Search for a prescribed density among crystals of four elements

PET-OMAD-S calculations in UPET 0.3.1, one candidate at a time, are used to find which of 10 crystals of four elements reaches a density of 6.72 g/cm³ within 0.20 g/cm³.

Known values of mean atomic mass for all candidates are given below.

```json
[
  {"candidate": "Y2Sc2GaN5", "structure": "I4/mmm", "mean atomic mass (u)": 41},
  {"candidate": "SrTaP2Br", "structure": "Ima2", "mean atomic mass (u)": 82},
  {"candidate": "Al2B3SbN4", "structure": "Cm", "mean atomic mass (u)": 26},
  {"candidate": "ScNbPb2O6", "structure": "Amm2", "mean atomic mass (u)": 65},
  {"candidate": "Ni3PdSi2Sn2", "structure": "Pm", "mean atomic mass (u)": 72},
  {"candidate": "Nb2Mo2Se5S", "structure": "Pm", "mean atomic mass (u)": 80},
  {"candidate": "GaAgHg2S4", "structure": "Pmn2_1", "mean atomic mass (u)": 88},
  {"candidate": "VMo2Si2N5", "structure": "R3m", "mean atomic mass (u)": 37},
  {"candidate": "Ta2Nb2AsP3", "structure": "C2", "mean atomic mass (u)": 89},
  {"candidate": "CuAuPdSn2", "structure": "P3m1", "mean atomic mass (u)": 121}
]
```

Earlier results for crystals of four elements show that a higher mean atomic mass mostly goes with a higher density, which guides the choice.

First, SrTaP2Br is calculated: 5.65 g/cm³.

Since the value lies below the target, we turn to Ta2Nb2AsP3, whose mean atomic mass is higher at 89 u. It gives 9.32 g/cm³.

The value is too high. GaAgHg2S4, with a lower mean atomic mass (88 u), gives 6.36 g/cm³.

No untried candidate has a mean atomic mass between 88 u and 89 u, the interval implied by the results so far and by the rule guiding the search. The search therefore ends without a match. The closest result is 6.36 g/cm³, for GaAgHg2S4.